**Which biaxial strain in the (110) plane gives Ba2ZrTiO6 (P4/mmm) the in-plane stress we want?**

For Ba2ZrTiO6 (P4/mmm), which biaxial strain in the (110) plane gives an in-plane stress of -10.83 GPa, within 1.00 GPa? I find out by running PBE calculations in VASP 6.6.1. Keep in mind that the calculations cover just -3, -1.5, +1.5 and +3 %. Values in between were not computed.

At +1.5 %, the first result is 4.35 GPa. The current result is too high. I use the fact that more stretching needs more tensile stress to choose the side, and run -3 %. The result is -11.14 GPa.

Close enough: the search finishes here, after two runs in total. If I interpolate between the runs, I expect exactly -10.83 GPa at about -2.91 %.